Suppose we need the strain normal to the plane of AlInCu2O4 (P2/m) to be 1.0 %, within 0.1 %. Calculations with r2SCAN in VASP tell us which biaxial strain in the (100) plane achieves this. Calculations are available only at the following settings: -1, -0.5, +0.5 and +1 %.

At +1 %, the first run gives −1.0 %. With the result too low, we can rely on a simple physical fact: a crystal that is stretched in a plane usually gets thinner across it. The setting that this suggests next is −0.5 %, and it gives 0.5 %.

The last two runs, joined by a straight line, suggest about −1.00 %. We therefore try −1 %, the nearest available setting, which gives 1.0 %. The result lies within the tolerance of the target value, so no further runs are needed.